The task is to find the biaxial strain in the (100) plane at which W4Mo (C2/m) has a mean nearest-neighbour distance of 2.712 Å, to within 0.002 Å. I use PBEsol in VASP for the runs. The available settings are 0, +0.8, +1.6 and +2.4 %. I cannot run the calculation at any other value.

My first run is at 0 % and gives 2.725 Å. Because the first run, at the end of the range, gave a value that was too high, I could only move in one direction. I chose +1.6 % and obtained 2.699 Å. A straight line through the last two runs reaches the target at about +0.80 %. The nearest available setting is +0.8 %, which gives 2.711 Å. With that, the target is met and no further runs are needed.